### Adjusting biaxial strain in the (010) plane to reach a target maximum zone-centre phonon frequency without LO shift for Li3PO4 (Pnma)

At which biaxial strain in the (010) plane does the maximum zone-centre phonon frequency without LO shift of Li3PO4 (Pnma) equal 1101.11 cm⁻¹, within 0.60 cm⁻¹? PET-OMAD-S calculations in UPET are used to answer this. Runs are available at 0, +1, +2 and +3 % and at no intermediate or further settings.

The run at +1 % is the first and gives 1109.43 cm⁻¹.

The result is too high. A second run at 0 % is needed to see the direction of the change and gives 1112.76 cm⁻¹.

Drawing a straight line through the last two points puts the target near +3.5 %. The run at +3 %, the nearest available setting, gives 1101.04 cm⁻¹.

This is within the tolerance, so the search ends after three runs.